This search goes through 10 germanium-doped crystals to find one with a change in volume per atom of 1.08 % within 0.20 %. The calculations use rVV10 in the unnamed code, one crystal at a time.

The following table lists the distance to the site's neighbours of each candidate, taken from earlier calculations.

| candidate | crystal structure | defect | mean distance to neighbours (Å) |
|---|---|---|---|
| PtSe2 | CdI2 type | Ge-doped, cell of 27 atoms | 2.62 |
| WS2 | P6_3/mmc | Ge-doped, cell of 24 atoms | 2.77 |
| Bi4Te3Se3 | Cm | Ge-doped, cell of 30 atoms | 3.02 |
| SiS2 | CdI2 type | Ge-doped, cell of 27 atoms | 2.42 |
| MgSiTe3 | R3m | Ge-doped, cell of 35 atoms | 2.95 |
| PdN2O6 | P2_1/c | Ge-doped, cell of 36 atoms | 1.73 |
| Bi4Sb2Te8S | C2/m | Ge-doped, cell of 30 atoms | 3.09 |
| HgCN2 | P2_1/c | Ge-doped, cell of 32 atoms | 1.98 |
| HgSe | P3_221 | Ge-doped, cell of 24 atoms | 2.73 |
| SnSb4Te7 | P-3m1 | Ge-doped, cell of 36 atoms | 3.10 |

Among germanium-doped crystals, a larger distance to the site's neighbours has mostly gone together with a smaller change in volume per atom in earlier results. The search uses this as a guide.

We start with Ge-doped PdN2O6, which gives 4.32 %. The result lies above the target. We therefore move to a larger distance to the site's neighbours and calculate Ge-doped SiS2 (2.42 Å), which yields 1.19 %. It matches the target of 1.08 % within the tolerance, and the search stops after two runs.